The question is which of the 12 crystals that contain nitrogen reaches a Young's modulus of 54.8 GPa within 10.0 GPa. Each candidate gets its own calculation with PET-OMat-S in UPET. For each candidate, the formation energy is already known from earlier calculations. The values follow.

| candidate | formation energy (eV/atom) |
|---|---|
| In2SeN (R-3m) | 0.08 |
| ScGa2In3N6 (Cm) | −0.39 |
| HfTiVN3 (Imm2) | −1.52 |
| Na2PbPN (P4/mmm) | 0.28 |
| ScAl5N6 (P-4m2) | −1.44 |
| YAlN2 (P-3m1) | −1.27 |
| VFe2N3 (P-3m1) | −0.21 |
| HfNbCrN3 (P3m1) | −1.07 |
| HfTi2C2N (P-3m1) | −1.21 |
| HfTaAlN3 (P3m1) | −1.25 |
| TaN (WC type) | −1.20 |
| MgGeN2 (I-42d) | −0.61 |

Among crystals that contain nitrogen, those with a higher formation energy mostly have a lower Young's modulus. Earlier results show this. The search uses it.

The search starts with HfNbCrN3. The result is 283.9 GPa. This is above the target. A candidate with a higher formation energy is needed, and In2SeN (0.08 eV/atom) is chosen. It gives 98.7 GPa. That is too high. The next candidate has a higher formation energy. It is Na2PbPN, at 0.28 eV/atom, and it gives 55.1 GPa. Its value meets the target of 54.8 GPa. This is the crystal that was looked for.